For Sc4InN5 (R-3m), we ask which biaxial strain in the (0001) plane gives a mean nearest-neighbour distance of 2.2760 Å, with a tolerance of 0.0020 Å, and answer it with SevenNet-0 runs in SevenNet. Runs can be performed at -1.6, -0.8, 0, +0.8 and +1.6 %, but not at any intermediate setting.

The first calculation, at 0 %, yields 2.2611 Å.

So far the value is too low. We know that stretching a crystal usually moves its atoms apart, so the search continues with +0.8 % and obtains 2.2691 Å.

By a linear estimate the target lies near +1.49 %. The nearest setting we can use is +1.6 %, which gives 2.2770 Å.

The target is met at +1.6 %, with 2.2770 Å, after three runs.

For reference, all of these runs are collected below in the order they were carried out.

```
strain (%)  mean nearest-neighbour distance (Å)
0                                        2.2611
0.8                                      2.2691
1.6                                      2.2770
```